## Target lattice parameter c of Ta5MoC6 (C2/m) and the corresponding pressure

Calculations with PBEsol in VASP 6.6.1 were used to find the pressure at which Ta5MoC6 (C2/m) attains a lattice parameter c of 5.4174 Å, within 0.0050 Å. Results can be obtained at 0, 5, 10 and 20 GPa, and at no other settings.

At 20 GPa, the first calculation yielded 5.3255 Å. The result up to this point was too low. This, together with the fact that pressure usually shortens the lattice parameters, led to 10 GPa being calculated next, and 5.3699 Å was obtained. A straight line through the last two runs reaches the target at about -0.7 GPa. The nearest available setting, 0 GPa, gave 5.4192 Å. The target of 5.4174 Å was thus met within the tolerance, and no further runs were made.